### Finding the biaxial strain in the (001) plane that gives CoH2SeO5 (C2/c) a desired volume per atom

At which biaxial strain in the (001) plane does the volume per atom of CoH2SeO5 (C2/c) come to 10.932 Å³, within a tolerance of 0.020 Å³? To answer this, a series of PET-OMat-S calculations was run in UPET 0.3.1. Calculations are available only at -3, -2, -1 and 0 %, so the answer can be given only in terms of these settings.

The first run, at 0 %, gives 11.223 Å³. It is established that stretching a crystal usually gives it more volume. As the value found up to this point is too high, the search continued at −2 %, where the calculation gave 10.935 Å³. The result is thus within the tolerance, which concludes the search after two runs.